The effective electron mass of Ga4As3P (R3m) depends on the strain along [0001] under uniaxial stress. Target: 0.132 mₑ, tolerance 0.005 mₑ. Each run is a PBE calculation in VASP 6.6.1. The calculations cover -4.5, -3, -1.5 and 0 %. No other settings are available.

At 0 %, the first calculation gives 0.030 mₑ. The first run used a setting at the end of the range. Its result was too low. Only settings on one side remain. The next run uses -3 %. It gives 0.050 mₑ. The change helped but fell short. A run further out, at -4.5 %, gives 0.133 mₑ. This is within the tolerance. The search ends after three runs.